### Target band gap in crystals that contain selenium

Which of 12 crystals that contain selenium has a band gap within 0.10 eV of 2.25 eV? Candidates are calculated one by one with HSE06 in the unnamed code.

The following table gives the known mean atomic mass of each candidate.

| candidate | structure | mean atomic mass (u) |
|---|---|---|
| Sn4Se7S | R3m | 88.31 |
| CdSnPb2Se4 | R3m | 120.18 |
| Ca5SeS4 | C2/m | 40.76 |
| Li2Al2SeS3 | C2 | 30.37 |
| YBiSeO2 | Cmcm | 81.77 |
| Ba2HfSe2S2 | I4/mmm | 96.46 |
| ZrZnCu2Se4 | I-4 | 74.95 |
| Mg2CdSeS2 | Cmc2_1 | 50.69 |
| LiIn2BiSeS | Imm2 | 92.77 |
| InSe | Pnnm | 96.90 |
| In2Se3 | I4_1md | 93.31 |
| Al2CuAsSe2 | I-4m2 | 58.40 |

The candidates are crystals that contain selenium. For such crystals that contain selenium, earlier results link a higher mean atomic mass with a smaller band gap in most cases. The choice relies on this link. The first calculation, for Ba2HfSe2S2, yields a band gap of 1.44 eV. To bring the value up, YBiSeO2 is calculated next, with a lower mean atomic mass of 81.77 u. It yields 2.27 eV. This crystal meets the target, which ends the search.